There are 10 crystals that contain calcium to choose from. We want one whose mean nearest-neighbour distance is 3.07 Å, to within 0.06 Å. The mean nearest-neighbour distance is calculated for each candidate in turn, with VASP at the PBEsol level. We list the mean atomic mass of each candidate, which is already known.

| candidate | mean atomic mass (u) |
|---|---|
| Ca2FeClO3 (P4/nmm) | 31.35 |
| SrCaSbI (Pmmm) | 94.09 |
| Ca6P2TeC (P4/mmm) | 44.20 |
| CaHF (P-43m) | 20.03 |
| CaMg2 (P6_3/mmc) | 29.56 |
| CaC2 (I4/mmm) | 21.37 |
| CaAlSnBO6 (R3) | 29.26 |
| CaInAs (P6_3/mmc) | 76.61 |
| CaMnFeAs2 (I-4m2) | 60.14 |
| Sr2CaOsO6 (Fm-3m) | 50.15 |

In earlier results for crystals that contain calcium, candidates whose mean atomic mass is higher mostly have a mean nearest-neighbour distance that is larger. We rely on this when choosing.

1. The first candidate is CaHF. Its mean nearest-neighbour distance comes out as 2.34 Å.
2. Below target. The next choice is Sr2CaOsO6, with a higher mean atomic mass of 50.15 u. Its result is 2.14 Å.
3. The rule of thumb fails for Sr2CaOsO6. Its result moved away from the target, so the mean atomic mass is not the whole story. Since the value is too low, we look for a higher mean atomic mass. SrCaSbI has 94.09 u. It gives 3.17 Å.
4. This is too high. So we pick a crystal with a lower mean atomic mass: CaInAs, at 76.61 u. It gives 3.05 Å.

The result is close enough to the target. So this crystal is the one we wanted.